Tuning the volume per atom of NbMo3C2N2 (Pm) by biaxial strain in the (010) plane

The question was at which biaxial strain in the (010) plane the volume per atom of NbMo3C2N2 (Pm) reaches 10.198 Å³, within 0.020 Å³. We answered it with r2SCAN calculations in GPAW. The possible settings were -2.4, -1.6, -0.8 and 0 %, and runs were restricted to these.

We started at 0 %, which gave 10.429 Å³. Because stretching a crystal usually gives it more volume and the last result was too high, the next setting followed directly: -1.6 %. Its run gave 10.208 Å³. The value was within the tolerance, so we stopped after two runs.